### The biaxial strain in the (110) plane that gives ZrHfO4 (P-4m2) a chosen minimum optical phonon frequency

The aim is to find the biaxial strain in the (110) plane at which the minimum optical phonon frequency of ZrHfO4 (P-4m2) reaches 107.20 cm⁻¹, within 3.00 cm⁻¹. Calculations with PBEsol in VASP 6.6.1 answer this. Only the settings -1.6, -0.8, 0, +0.8 and +1.6 % were available for the runs.

The first run, at 0 %, gives 98.33 cm⁻¹. The value is too low. A single run cannot show the trend, so we also run at +0.8 %. That gives 80.14 cm⁻¹.

The direction of the last step was wrong. A run at −1.6 %, on the other side, yields 115.96 cm⁻¹. Fitting a straight line to the last two runs points to about −1.01 %. We take −0.8 % as the nearest option. The result is 109.21 cm⁻¹. The result falls within the tolerance. In total, the search took four runs.